We searched for the biaxial strain in its plane that brings the mean nearest-neighbour distance of BiSbTe2Se (single layer) to 3.023 Å within 0.002 Å, using PET-MAD-S 1.6 in UPET 0.3.1. No setting other than 0, +1, +2 and +4 % can be run.

The run at +2 % comes first and gives 3.038 Å. Because stretching a crystal usually moves its atoms apart, a result that is too high points to 0 %. That run gives 3.020 Å. The target lies between the results at 0 % and +2 %, so the next run is at +1 %. It gives 3.029 Å. No available setting reaches 3.023 Å within tolerance. It lies between the results for the neighbours 0 % and +1 %, of which 0 % is closer, with 3.020 Å. A straight line between them gives about +0.3 %.